At which thickness of a film with (10-11) faces does the mean nearest-neighbour distance of TiB2 (P6/mmm) reach 1.927 Å, within 0.001 Å? Calculations with SevenNet-0 in SevenNet answer this. Calculations are available only at the following settings: 6.1, 8.1, 10.1 and 12.1 Å.

We start at 8.1 Å and obtain 1.917 Å. This is too low, and one run does not show which way to go. A second run at 6.1 Å gives 1.915 Å. That moved away from the target. A run on the other side, at 12.1 Å, gives 1.927 Å. The result is close enough to the target of 1.927 Å, and the search stops here.